### Strain along [001] under uniaxial stress required for a target density in Fe2CoNi8Pt (Amm2)

For Fe2CoNi8Pt (Amm2), the strain along [001] under uniaxial stress giving a density of 10.55 g/cm³, within 0.01 g/cm³, is located through EAM calculations in LAMMPS 22 Jul 2025. The available settings are limited to -3.6, -2.4, -1.2 and 0 %. No other values can be run.

The first run, at 0 %, gives 10.38 g/cm³.

Stretching a crystal usually lowers its density. As the value is too low, −2.4 % is the next setting to try. It gives 10.49 g/cm³.

A straight line through the last two runs reaches the target near −3.7 %. The nearest available setting, −3.6 %, gives 10.55 g/cm³.

That meets the target within the tolerance. The search stops here after three runs.